Which of the crystals of space group I4/mmm has the wanted transverse speed of sound

A transverse speed of sound of 2.28 km/s, to within 0.10 km/s, is wanted from among 13 crystals of space group I4/mmm. The transverse speed of sound is worked out in UPET with PET-OMat-S, one crystal at a time. The mean nearest-neighbour distance of every candidate is already known from earlier calculations. The values are these.

| candidate | mean nearest-neighbour distance (Å) |
|---|---|
| Ru6W | 2.6814 |
| YNi2P2C | 2.0359 |
| Nb3CN2 | 2.1738 |
| In8CoCuPd2 | 2.7164 |
| CuPdSn | 2.6765 |
| CoNi4Si10 | 2.3277 |
| Ni2Cu2Rh | 2.5014 |
| Ni2Cu2Ru | 2.4958 |
| ThAl8Pd4 | 2.6815 |
| VAg8 | 2.8989 |
| Sc2InN3 | 2.2385 |
| ZrPd7As2 | 2.6176 |
| Nb3V2N5 | 2.1306 |

Among crystals of space group I4/mmm, a larger mean nearest-neighbour distance has mostly gone with a lower transverse speed of sound in earlier results. The search uses this as a guide, within crystals of space group I4/mmm.

CoNi4Si10 is calculated first and gives 3.03 km/s.

That is too high, so next comes a crystal with a larger mean nearest-neighbour distance: Ni2Cu2Rh, at 2.5014 Å. It gives 2.58 km/s.

A straight line through the last two results puts the target at a mean nearest-neighbour distance of about 2.6172 Å. Of those left, ZrPd7As2 comes nearest (2.6176 Å) and gives 1.98 km/s.

The search stops here without a result. The target was 2.28 km/s. Going by the rule and the values gathered, the mean nearest-neighbour distance should lie between 2.5014 Å and 2.6176 Å, yet no candidate still to be tried falls within those bounds. ZrPd7As2 came closest, at 1.98 km/s.